For ZrHfTi2O8 (P-1), the mean nearest-neighbour distance depends on the biaxial strain in the (001) plane. The aim is a mean nearest-neighbour distance of 1.990 Å, within 0.001 Å. We calculate it with PBE in VASP. The choice of setting is limited. A run can be made at -2, -1, 0, +1 and +2 % only.

The first run, at 0 %, gives 1.987 Å.

The current value is too low. We recall that stretching a crystal usually moves its atoms apart. This points to +1 % as the next setting, and the calculation gives 1.990 Å.

The target of 1.990 Å is thus met. The search required two runs.